### In-plane stress of GaCuSe2 (P6_3/mmc) as a function of biaxial strain in the (0001) plane

The question is which biaxial strain in the (0001) plane brings the in-plane stress of GaCuSe2 (P6_3/mmc) to -3.136 GPa, within 0.300 GPa. It is answered with PBEsol in GPAW 26.7.0. The data set covers -3, -1.5, +1.5 and +3 % and no other settings.

We start at -1.5 %. This gives -1.546 GPa. So far the result is too high. We know that more stretching needs more tensile stress. This points to -3 %, which gives -3.320 GPa. The target is met within the tolerance. The search ends after two runs. For exactly -3.136 GPa, interpolation between the runs gives about -2.84 %.